To determine the biaxial strain in the (010) plane at which ReMoTe2S2 (Imm2) attains a mean nearest-neighbour distance of 2.4897 Å, within 0.0008 Å, a series of PET-MAD-S 1.6 calculations was carried out in UPET. Only the settings -1, 0, +1 and +2 % can be examined, as the runs are restricted to these values.

The value obtained at 0 %, the starting point, is 2.4953 Å.

It is known that stretching a crystal usually moves its atoms apart. As the result so far was too high, the search continued with -1 %, yielding 2.4899 Å. This is close enough to the target of 2.4897 Å, and the search ended after two runs.